## Mg2Sn (antifluorite): adjusting biaxial strain in the (001) plane to obtain a required density

This brief records a search for the biaxial strain in the (001) plane that brings the density of Mg2Sn (antifluorite) to 3.526 g/cm³, to within 0.010 g/cm³, using r2SCAN as implemented in the unnamed code. The admissible settings are limited to -1.5, 0, +1.5 and +3 %.

At 0 %, the initial calculation yields 3.596 g/cm³. At this stage the result is too high. It is known that stretching a crystal usually lowers its density. The search therefore moves to +1.5 %, where the value is 3.521 g/cm³. With this result inside the tolerance, the search stops.